At which biaxial strain in the (111) plane would the band gap of Li2O (antifluorite) come to 4.735 eV, within 0.007 eV? This was determined by PBEsol calculations in VASP 6.6.1. Only the settings -1.2, 0, +1.2 and +2.4 % were available for the runs.

The first run, at 0 %, gave 4.857 eV. The result was too high. With only one point, the direction was unknown, so +2.4 % was tried next, and it gave 4.733 eV.

This met the tolerance, and no further runs were needed. In total, two runs were made. The runs, interpolated, gave about +2.36 % as the setting for exactly 4.735 eV.